Among 15 crystals that contain indium, we seek one whose volume per atom equals 16.11 Å³ within 0.80 Å³. The volume per atom is computed with vdW-DF-C09 in SIESTA, for a single candidate per run. Before the search, the mean atomic mass of each candidate is available. The values are these:

| candidate | mean atomic mass (u) |
|---|---|
| In2Ni3Bi2 (C2/m) | 117.7 |
| In2SbN (P-4m2) | 91.4 |
| Al2GaInO6 (Cm) | 33.5 |
| InAg (Imma) | 111.3 |
| GaIn2Se4 (P3m1) | 87.9 |
| InNi2Sn (Heusler) | 87.7 |
| AlGaIn2Sb3As (Cm) | 95.8 |
| InN (zinc blende) | 64.4 |
| MgIn2SiO6 (P-6m2) | 37.8 |
| InBSbN (Pmm2) | 65.3 |
| Ga2In4Sb5P (P3m1) | 103.2 |
| ScAlIn2O6 (R3) | 39.8 |
| In3AgSb2Te2 (P-4m2) | 118.9 |
| InAs (wurtzite) | 94.9 |
| AlGaIn2SbAs3 (Cm) | 84.1 |

Among crystals that contain indium, a higher mean atomic mass mostly goes with a larger volume per atom, as earlier results show. We use this to choose which candidate to calculate.

1. The first candidate is InBSbN. Its volume per atom comes out as 18.28 Å³.
2. We are above the target and go to a lower mean atomic mass: the calculation for InN, with a mean atomic mass of 64.4 u, yields 15.95 Å³.

This value matches the target of 16.11 Å³, so the crystal is the one sought, and we stop here.